Finding the share of Hf replaced by Ti that gives HfO2 (P4_2/nmc) the wanted volume per atom

Goal: find the share of Hf replaced by Ti that brings the volume per atom of HfO2 (P4_2/nmc) to 10.465 Å³ within 0.040 Å³, using MACE-MPA-0 calculations in MACE. Only the following settings can be run: 0, 25, 50, 75 and 100 %.

My first setting was 0 %, which gives 11.252 Å³.
The first run was at the end of the setting range, and its value was too high. With only one direction left, I moved to 50 %, which gave 10.868 Å³.
That step went the right way but not far enough, so I moved on to 75 %. It gives 10.605 Å³.
A linear estimate from the last two points puts the target near 88 %. I ran the closest setting, 100 %, and got 10.471 Å³.
This is close enough to the target of 10.465 Å³, and the search ends after four runs.